My aim was a crystal with a band gap of 6.60 eV, within 0.20 eV, chosen from 10 crystals that contain lithium. I calculated each candidate's band gap in turn with PBE in SIESTA 5.4.2.

Earlier calculations already give the formation energy of each candidate, and I have collected them in the table below.

```
candidate            formation energy (eV/atom)
Sr2Li2Mg2O5 (P-3m1)                       −2.41
Li16Nb2N8O (R-3)                          −1.02
LiTi4CuAg2 (P4mm)                         −0.04
Na2LiAlF6 (Fm-3m)                         −3.24
RbLiTa2O6 (R32)                           −2.71
LiMnPO4 (Pnma)                            −2.16
Li2MgSn (Heusler)                         −0.35
LiHf2GaO6 (P4/mmm)                        −2.28
Li4Fe3MoP4 (Amm2)                         −0.57
LiLaW2O8 (I-4)                            −2.65
```

For crystals that contain lithium, earlier results show a clear tendency: a higher formation energy mostly comes with a smaller band gap. I let this guide the choice.

I started with LiMnPO4, which gives 2.31 eV. Falling short of the target, I turned to a crystal with a lower formation energy, Na2LiAlF6 at −3.24 eV/atom. It gives 6.57 eV. This crystal fits the target of 6.60 eV, and I stopped there after two runs.